Among 12 crystals that contain zirconium, I look for one with an elastic constant C11 of 270 GPa, within 10 GPa, calculating one candidate at a time with PBEsol in VASP.

The table below lists the formation energy of each candidate from earlier calculations.

| candidate | structure | formation energy (eV/atom) |
|---|---|---|
| Zr4CoIr3Sb4 | P-43m | −0.924 |
| ZrHf3N4 | P-6m2 | −1.945 |
| ZrIr3 | Cu3Au type | −0.750 |
| ZrZn2 | cubic Laves | −0.310 |
| ZrTiSi | P4/nmm | −0.835 |
| ZrSiTe | P4/nmm | −0.882 |
| Zr2SiN4 | spinel | −1.291 |
| Zr3NbC4 | Pm-3m | −0.860 |
| Zr2TiNbN4 | P-6m2 | −1.727 |
| Zr2TiSi2 | P4/mbm | −0.918 |
| MgZr2N3Cl | P4/mmm | −1.549 |
| ZrTiGe | P4/nmm | −0.501 |

The choice follows a trend from earlier results for crystals that contain zirconium: a higher formation energy mostly comes with a lower elastic constant C11. For ZrTiGe, the first candidate, the elastic constant C11 comes out at 140 GPa. Since the result lies below the target, I pick Zr4CoIr3Sb4, whose formation energy is lower at −0.924 eV/atom. It gives 263 GPa. It falls within the tolerance, so this crystal is the one, found after two runs.